# Matching a wanted band gap within a set of crystals of space group C2/c

We search 10 crystals of space group C2/c for a band gap of 0.945 eV, within 0.200 eV, running PBEsol in Quantum ESPRESSO for one candidate at a time.

We start from the volume per atom of each candidate, known from earlier calculations:

```
candidate  volume per atom (Å³)
TiSiGe                    14.62
NaLiV2O6                  13.50
KSbO2                     18.37
GaAuO3                    11.94
VAg3O4                    14.01
NbAg3O4                   14.86
AuPt3                     15.43
La2SO6                    13.50
MgZn2                     15.97
NaScSi2O6                 11.37
```

We choose candidates with one rule in mind: in earlier results for crystals of space group C2/c, those with a larger volume per atom mostly had a smaller band gap.

The calculation for TiSiGe, our first candidate, gives a band gap of 0.000 eV. The result is below the target, which points to a crystal with a smaller volume per atom. For NaLiV2O6, with a volume per atom of 13.50 Å³, the value obtained is 3.127 eV. A linear estimate based on the last two results gives a volume per atom of about 14.28 Å³. The closest remaining candidate, VAg3O4 with 14.01 Å³, gives 0.790 eV. That matches the target within the tolerance. This crystal is the one we were looking for.